We have 13 crystals of space group Pmn2_1 and want one with a density of states near the Fermi level of 0.08 states/eV per atom, give or take 0.02 states/eV per atom. Each candidate gets its own LDA calculation in CP2K. Each candidate's volume per atom comes from earlier calculations and appears in the table below.

| candidate | volume per atom (Å³) |
|---|---|
| Zr2SiGe | 17.387 |
| ZrTiSi2 | 15.550 |
| ZrTiN | 13.567 |
| Zr2SiAs | 17.503 |
| ZrTiSn2 | 20.440 |
| CrCS | 10.503 |
| ZrNiGe2 | 15.369 |
| TiNiSi2 | 12.330 |
| TiAl2Cu | 14.023 |
| CuAg2Sn | 16.422 |
| ZrVSi2 | 14.722 |
| GeSn2C | 20.403 |
| ZrNiSi2 | 13.678 |

Earlier results for crystals of space group Pmn2_1 show that those with a larger volume per atom mostly have a lower density of states near the Fermi level. This trend guides the choice of candidates.

We begin with Zr2SiGe, which gives 0.24 states/eV per atom. To bring the value down, we try GeSn2C, with a volume per atom of 20.403 Å³, which is larger. It returns 0.07 states/eV per atom. That matches the target of 0.08 states/eV per atom, and the search ends after two runs.